### Finding the strain along [110] under uniaxial stress at which ReTeS (F-43m) reaches a target transverse strain

For ReTeS (F-43m), we look for the strain along [110] under uniaxial stress that gives a transverse strain of −0.9 % within 0.1 %. Each run is a calculation with PET-OMAD-S in UPET 0.3.1. The setup permits calculations at -3, -1.5, +1.5 and +3 %, and no other values can be chosen.

At −1.5 %, the calculation yields 0.4 %. Because the current value is too high and a crystal that is stretched in one direction usually shrinks across it, the setting is moved accordingly. The run at +3 % gives −0.9 %. This agrees with the target of −0.9 % within the tolerance, which concludes the search after two runs.